At which shear strain between [001] and [110] does the maximum zone-centre phonon frequency without LO shift of C (diamond) reach 1371.7 cm⁻¹, within 2.0 cm⁻¹? Calculations with HSE06 in the unnamed code are used to answer this question. Calculations are available only at the following settings: 0, +1.12, +2.25 and +3.38 %.

An initial run is made at +2.25 %, and it gives 1400.8 cm⁻¹. Because the value is above the target and its trend is not yet known, the next run is placed at 0 %. It gives 1371.7 cm⁻¹. The value is acceptably close to 1371.7 cm⁻¹, and no further runs are required.